Calculations with PBEsol, performed with VASP, are used to establish at which pressure the maximum zone-centre phonon frequency without LO shift of PbSe (rock salt) comes to 79.78 cm⁻¹ within 2.00 cm⁻¹. The settings open to calculation are restricted to 0, 2, 4, 6 and 8 GPa.

The starting point is 2 GPa, for which 67.66 cm⁻¹ is found. This falls short of the target, but one run alone does not reveal how the value responds to the setting. A second run at 6 GPa gives 89.34 cm⁻¹. A straight line drawn through the last two points meets the target at about 4.2 GPa. The next run is carried out at the nearest available setting, 4 GPa, with the result 80.81 cm⁻¹. With this result the target of 79.78 cm⁻¹ is reached within the tolerance, and the search is ended.